Finding the biaxial strain in the (100) plane at which BiSbTe2Se (C2/m) reached a chosen volume per atom

For BiSbTe2Se (C2/m), we looked for the biaxial strain in the (100) plane at which the volume per atom was 32.255 Å³, give or take 0.030 Å³. We ran rev-vdW-DF2 in Quantum ESPRESSO at one setting after another. We could only run calculations at -0.8, 0, +0.8 and +1.6 %, so we limited the search to these settings.

We began with a run at 0 %, which gave 31.841 Å³. We were too low at this stage. Since stretching a crystal usually gives it more volume, we moved to +0.8 %, on the side that should correct this. That run gave 32.040 Å³. From the last two points, a straight line gave about +1.66 % for the target. The nearest available setting was +1.6 %. It gave 32.246 Å³. This met the target of 32.255 Å³ within the tolerance, so we stopped.